Searching among crystals of space group Amm2 for a chosen density of states near the Fermi level

To find which of 12 crystals of space group Amm2 reaches a density of states near the Fermi level of 0.549 states/eV per atom within 0.010 states/eV per atom, candidates are calculated in turn with PBEsol in CP2K 2026.2. The crystal structures used here had been relaxed beforehand with PBE. The following table lists the candidates together with their known mean atomic mass.

```
candidate	mean atomic mass (u)
ZrTiFe2H2	42.1
TiTaSi4	56.9
Ca2ZnPt	85.2
TiMoSi4	42.7
W4MoN5	90.1
NbWMoC3	68.1
TiWSi4	57.3
BaSrRu2O6	52.3
TiVSi4	35.2
Y2Re4SiGeC2	104.7
CoCuC2	36.6
NbWSi2Ge2	79.7
```

In earlier results for crystals of space group Amm2, candidates with a higher mean atomic mass have mostly had a lower density of states near the Fermi level. This is used here to narrow the choice. We begin with ZrTiFe2H2, for which the calculation gives 0.831 states/eV per atom. To bring the value down toward the target, we move to a higher mean atomic mass with W4MoN5, whose mean atomic mass is 90.1 u. Its result is 0.526 states/eV per atom. A straight line through the last two results puts the target at a mean atomic mass of about 86.5 u. Of the candidates left, Ca2ZnPt (85.2 u) comes nearest, and it gave 0.555 states/eV per atom. Its result matches the target of 0.549 states/eV per atom within the tolerance, so the search stops after three runs with this crystal.